### Screening of films with (11-20) faces that contain sulfur by surface energy

This entry records a search among 9 films with (11-20) faces that contain sulfur for one with a surface energy of 0.647 J/m², to within 0.010 J/m². Candidates are calculated one after another using PET-MAD-S 1.6+D3(BJ) in UPET. Earlier calculations provide the mean nearest-neighbour distance for every candidate, as given in the following table.

| candidate | crystal structure | film | mean nearest-neighbour distance (Å) |
|---|---|---|---|
| MgZn4SeS4(11-20) | R3m | 3.9 Å | 2.2744 |
| ZnGaPS(11-20) | R3m | 7.6 Å | 2.2953 |
| ZnS(11-20) | wurtzite | 7.6 Å | 2.2650 |
| Zn3Cd2S5(11-20) | R3m | 5.9 Å | 2.3163 |
| ZnCd2SeS2(11-20) | P3m1 | 8.3 Å | 2.4001 |
| Cd3TeSeS(11-20) | P3m1 | 8.8 Å | 2.5756 |
| Zn2TeS(11-20) | R3m | 6.2 Å | 2.3574 |
| Zn2Cd3Te3S2(11-20) | R3m | 4.3 Å | 2.4950 |
| NaS(11-20) | P6_3/mmc | 4.5 Å | 2.4202 |

Previous results for films with (11-20) faces that contain sulfur point to an opposing tendency, namely that a larger mean nearest-neighbour distance mostly accompanies a lower surface energy. This informs the choice.

For ZnCd2SeS2(11-20), the first candidate, the calculation gave 0.562 J/m².

As the value is too low, the search moved to a smaller mean nearest-neighbour distance, choosing Zn2TeS(11-20) (2.3574 Å). The calculation gave 0.495 J/m².

For Zn2TeS(11-20), the result moved in the wrong direction. This shows that the mean nearest-neighbour distance is not all that matters. The search continues with the remaining candidates. As the value is too low, the search moved to a smaller mean nearest-neighbour distance, choosing ZnS(11-20) (2.2650 Å). The calculation gave 0.652 J/m².

The result matches the target of 0.647 J/m², so this is the crystal that was looked for. The search took three runs.